**A target effective electron mass sought within crystals of space group P31m**

Which of 12 crystals of space group P31m has an effective electron mass of 0.275 mₑ, to within 0.020 mₑ? Candidates are calculated one after another with r2SCAN in the unnamed plane-wave code.

Earlier calculations provide the band gap for every candidate, as given in the following table.

| candidate | band gap (eV) |
|---|---|
| Cs3As5O9 | 3.67 |
| Si9Ge2Sn | 0.50 |
| Al6PN5 | 3.86 |
| Rb3As5O9 | 3.57 |
| Sc3Al3Ga5BN12 | 2.73 |
| AlGa2In3As3P3 | 0.66 |
| Cd6Te3SeS2 | 0.55 |
| MgZn2Cd3O6 | 0.77 |
| Al3In3SbAs3P2 | 1.20 |
| Al6Sb3AsP2 | 0.77 |
| Ga6P5N | 1.06 |
| In5BN6 | 0.42 |

Among crystals of space group P31m, earlier results indicate that a larger band gap mostly goes with a larger effective electron mass. The choice of candidates follows this trend. The first candidate is Al6PN5, whose effective electron mass comes out as 0.307 mₑ. With the value too high, Cs3As5O9 is chosen next for its smaller band gap of 3.67 eV. The calculation returns 0.611 mₑ. For Cs3As5O9 the value moved in the wrong direction. This indicates that the band gap does not fully determine the result, and the search goes on. With the value too high, Al3In3SbAs3P2 is chosen next for its smaller band gap of 1.20 eV. The calculation returns 0.100 mₑ. Too low. The search turns to Sc3Al3Ga5BN12, whose band gap of 2.73 eV is larger, and finds 0.275 mₑ. This lies within the tolerance around the target of 0.275 mₑ, so this crystal is the one sought. The search required four runs.